Finding the biaxial strain in the (001) plane that gives Ti2CuS4 (spinel) the wanted density

I want to know at what biaxial strain in the (001) plane the density of Ti2CuS4 (spinel) comes to 3.839 g/cm³, within 0.007 g/cm³, and I determine this from GFN1-xTB calculations run in tblite. I can run the calculation at -2, -1, 0, +1 and +2 % and at no other setting.

Starting point: 0 %, with a result of 3.818 g/cm³.

Status: the value is too low. From physics, stretching a crystal usually lowers its density. I therefore ran -1 % next, which returned 3.854 g/cm³. The search ends without a match. Between the neighbouring settings -1 % and 0 % the result crosses 3.839 g/cm³, but neither run is within tolerance. I record -1 % as the closest, with 3.854 g/cm³, and estimate by straight-line interpolation that 3.839 g/cm³ would be reached at about -0.6 %.